**Searching crystals of space group P-3m1 for a target effective electron mass**

The aim is to find, among 11 crystals of space group P-3m1, one with an effective electron mass of 0.20 mₑ, to within 0.02 mₑ. Candidates are calculated one after another with LDA, using GPAW. Before these calculations, the structures had been relaxed with PBEsol.

Here are the band gaps of all candidates, taken from earlier calculations.

```
candidate   band gap (eV)
Ba3HfTi2O9           2.10
Pb2SeS               1.02
KLiNb2Se4            0.59
YGa2InO6             1.86
Ba2GeTe3             0.55
Na3LiS4              1.15
BaMg2Bi2             0.56
BaSr2Ti3O9           1.78
Ba3Hf2TiO9           2.57
Sr2GeTe3             0.90
AlGaCu2O4            1.41
```

For crystals of space group P-3m1, earlier results suggest that band gap and effective electron mass rise together: a larger band gap usually means a larger effective electron mass. This is how the candidates are chosen.

Candidate 1 is BaMg2Bi2. The calculation gives 0.05 mₑ. Below the target. Next is Pb2SeS, with a band gap of 1.02 eV, which is larger. The calculation gives 0.23 mₑ. The linear estimate from the last two results is a band gap of about 0.94 eV. The closest remaining candidate is Sr2GeTe3 (0.90 eV). It gives 0.19 mₑ. This crystal is the one that was looked for, so the search stops here.